Search over biaxial strain in the (001) plane for a target band gap of SiGeSn2O8 (Pmmm)

This search looks for the biaxial strain in the (001) plane at which SiGeSn2O8 (Pmmm) reaches a band gap of 0.868 eV, within 0.020 eV. I ran the calculations with PBEsol in VASP 6.6.1. In this setup, runs are possible only at -1, 0, +1 and +2 %.

I started at 0 % and obtained 1.044 eV.

With the value too high and only one run done, I chose -1 % as a probe. It gave 1.205 eV.

From a straight line through the last two runs I expected the target near +1.1 %. The run at +1 %, the nearest setting, gave 0.881 eV.

The result lies within the tolerance of the target, so no further runs are needed.